We search 10 crystals of space group Pm for one whose transverse speed of sound equals 2.579 km/s within 0.100 km/s. Each candidate in turn gets a calculation with PBE in VASP. Earlier calculations give the mean nearest-neighbour distance of each candidate, as the following table lists.

\begin{tabular}{lr}
\hline
candidate & mean nearest-neighbour distance (Å) \\
\hline
AlIn3As3P & 2.5383 \\
Al4AsP3 & 2.3535 \\
Cs3KAg2Bi2 & 3.3601 \\
Cs3KAg2As2 & 3.1278 \\
Al3InP2N2 & 2.0486 \\
AlGaSbAs & 2.5424 \\
SrPbS2O6 & 1.7685 \\
Al4Sb2AsP & 2.4901 \\
ScAl2GaN4 & 1.9312 \\
Cs3KAg2Sb2 & 3.2901 \\
\hline
\end{tabular}

To choose among the candidates, the search uses what earlier results show for crystals of space group Pm, namely that a larger mean nearest-neighbour distance mostly comes with a lower transverse speed of sound.

We begin with Al3InP2N2 and obtain 3.953 km/s.

This is too high, so the next candidate has a larger mean nearest-neighbour distance: AlGaSbAs, with 2.5424 Å. It gives 2.648 km/s.

That matches the target of 2.579 km/s, and the search stops after two runs.